Question: at which biaxial strain in the (001) plane does the minimum optical phonon frequency of ZrO2 (P4_2/nmc) reach 114.8 cm⁻¹, within 3.0 cm⁻¹? Answered by calculations with PBE in VASP 6.6.1. Restriction: the setting is limited to -3.6, -2.4, -1.2 and 0 %.

First run, at 0 %: 73.2 cm⁻¹. Since the first run already sat at an end of the range and came out too low, every remaining candidate lies on one side of it. Next: -2.4 %. Result: 116.3 cm⁻¹. That meets the target: -2.4 %, with 116.3 cm⁻¹, after two runs. For exactly 114.8 cm⁻¹, interpolation between runs points to about -2.32 %.